For ZrTa2WC4 (Cmmm), I want the biaxial strain in the (010) plane that puts the volume per atom at 11.58 Å³, within 0.03 Å³. The runs use WC in SIESTA. Only the settings 0, +1, +2 and +3 % can be calculated here.

The first run, at 0 %, gives 11.20 Å³.

So far the result is too low, and stretching a crystal usually gives it more volume. I therefore tried +2 % next and got 11.58 Å³. This result is within the tolerance, which ends the search after two runs.